At which biaxial strain in the (001) plane does the density of SiPbO3 (cubic perovskite) reach 9.57 g/cm³, within 0.02 g/cm³? PBEsol calculations in VASP answer this. The entries for this crystal cover -4.5, -3, -1.5 and 0 % and no other settings.

Starting at 0 %, the run gives 9.24 g/cm³.
The current result is too low, and stretching a crystal usually lowers its density. The search therefore moves to -3 %. This gives 9.46 g/cm³.
By linear estimate from the last two runs, the target lies near -4.5 %. The run at -4.5 %, the closest setting available, gives 9.56 g/cm³.
The result lies within the tolerance, and the search stops here.